Selection from crystals of three elements by maximum zone-centre phonon frequency without LO shift

To identify which of 13 crystals of three elements has a maximum zone-centre phonon frequency without LO shift of 572.96 cm⁻¹, within 20.00 cm⁻¹, candidates are calculated singly with LDA in SIESTA.

Earlier calculations give the following values of volume per atom for the candidates.

<table>
<tr><th>candidate</th><th>structure</th><th>volume per atom (Å³)</th></tr>
<tr><td>KCdSb</td><td>P4/nmm</td><td>29.5</td></tr>
<tr><td>GaInP2</td><td>P-4m2</td><td>22.4</td></tr>
<tr><td>CuAgN</td><td>P-6m2</td><td>12.9</td></tr>
<tr><td>TiSnBr6</td><td>Fm-3m</td><td>37.9</td></tr>
<tr><td>BiSbSe3</td><td>R3m</td><td>26.8</td></tr>
<tr><td>GaAlP2</td><td>P-4m2</td><td>20.0</td></tr>
<tr><td>ZrWS4</td><td>P-6m2</td><td>18.6</td></tr>
<tr><td>ReTeS</td><td>P6_3mc</td><td>19.5</td></tr>
<tr><td>GeBi2Te4</td><td>R-3m</td><td>31.2</td></tr>
<tr><td>ZnCd3Se4</td><td>Cm</td><td>26.1</td></tr>
<tr><td>Zn2BiBr</td><td>P3m1</td><td>29.5</td></tr>
<tr><td>WC3O8</td><td>C2</td><td>8.9</td></tr>
<tr><td>CuAgCl2</td><td>P3m1</td><td>20.5</td></tr>
</table>

In earlier results for crystals of three elements, the maximum zone-centre phonon frequency without LO shift is mostly lower when the volume per atom is larger. This relation is used to select the next candidate.

For KCdSb, the first candidate, the maximum zone-centre phonon frequency without LO shift comes out as 155.97 cm⁻¹. The value lies below the target, so ZrWS4, whose volume per atom is smaller at 18.6 Å³, is calculated next. It gives 417.80 cm⁻¹. The linear estimate from the last two results is a volume per atom of about 12.1 Å³. CuAgN, with 12.9 Å³, is the nearest remaining candidate. Its result is 577.86 cm⁻¹. This matches the target within the tolerance, so this crystal is the one sought.